### Which of the crystals of space group Fm-3m has the wanted Young's modulus

Task: among 16 crystals of space group Fm-3m, find one with a Young's modulus of 55 GPa, within 8 GPa. Each candidate is calculated in turn with EAM in LAMMPS.

Earlier calculations provide the mean nearest-neighbour distance. The table shows it for each candidate.

```
candidate	mean nearest-neighbour distance (Å)
Ni7Cu	2.497
Fe3Mo	2.529
FeMo3	2.671
Ta3W	2.824
Ti6AgAu	2.943
Al7Ag	2.866
CoNi6Pt	2.506
Mg7Zr	3.140
FeNi6Pt	2.502
Ta3Fe	2.736
Mg7Ta	3.139
CuAu7	2.850
AgMo3	2.770
Pd7W	2.782
FeNi7	2.494
TaMo3	2.755
```

The rule for crystals of space group Fm-3m is simple. A larger mean nearest-neighbour distance mostly comes with a lower Young's modulus. So mean nearest-neighbour distance guides the search. First candidate: FeMo3. Result: 269 GPa. That is too high. So a crystal with a larger mean nearest-neighbour distance is next: Mg7Ta, with 3.139 Å. It gives 57 GPa. This crystal fits. The search stops here.